The aim was to find the pressure at which the lattice parameter b of HfTi3Si2Ge2 (Pm) reached 3.672 Å, within 0.002 Å. This was answered with LDA calculations in SIESTA. Only the settings 0, 1.5, 3, 4.5 and 6 GPa were available for the runs.

The run at 6 GPa came first and gave 3.630 Å. Because pressure usually shortens the lattice parameters and the value so far was too low, the setting 4.5 GPa was tried next. It gave 3.640 Å. The last two runs, joined by a straight line, met the target near −0.3 GPa. The next run used 0 GPa, as near as was available, and gave 3.671 Å. The result fell within the tolerance, and no further runs were needed.